Which of 9 crystals that contain germanium had an estimated Vickers hardness of 8.9 GPa, within 0.1 GPa? To find out, we calculated the estimated Vickers hardness of one candidate at a time, using PET-OMAD-S in UPET 0.3.1. Before starting, we collected the bulk modulus of every candidate from earlier calculations, as shown in the following table.

```
candidate      structure  bulk modulus (GPa)
Si3Ge3N8              P3              196.75
Si4Ge5Sn            Imm2               69.73
Ge3C              Pmn2_1              100.50
GeSn         zinc blende               49.13
Ge7Sn3C2              Cm               72.87
SiGe9                R3m               66.68
Si7GeSn2             R3m               70.61
Si5Ge4Sn3C4         P3m1               96.61
Si9Ge2Sn              Cm               77.82
```

Our choice was guided by earlier results for crystals that contain germanium. In those, a higher bulk modulus had mostly come with a higher estimated Vickers hardness.

The first candidate was GeSn, and its estimated Vickers hardness came out as 3.8 GPa.

The result was below the target. We therefore picked Si5Ge4Sn3C4, with a higher bulk modulus of 96.61 GPa, and got 7.1 GPa.

Since the value was too low, the next candidate needed a higher bulk modulus. We took Ge3C (100.50 GPa), which gave 8.9 GPa.

This was the crystal we had been looking for, so the search stopped here.